The aim of this part was to find the pressure at which the lattice parameter c of Zr2HfTiO8 (Pmm2) reached 6.995 Å, within 0.006 Å. To answer this, calculations were run with CHGNet 0.3.0 in the chgnet package. Runs were possible only at the settings 0, 3, 6 and 12 GPa, so the calculations were limited to these values.

At 0 GPa, the first calculation gave 7.113 Å. At this point the value was too high. From physics, pressure usually shortens the lattice parameters. Following this, 3 GPa was run next and gave 7.083 Å. The last two runs, joined by a straight line, pointed to about 11.8 GPa. Since the nearest available setting was 12 GPa, the run was made there. It gave 6.994 Å. The result was within the tolerance, and the search ended here after three runs.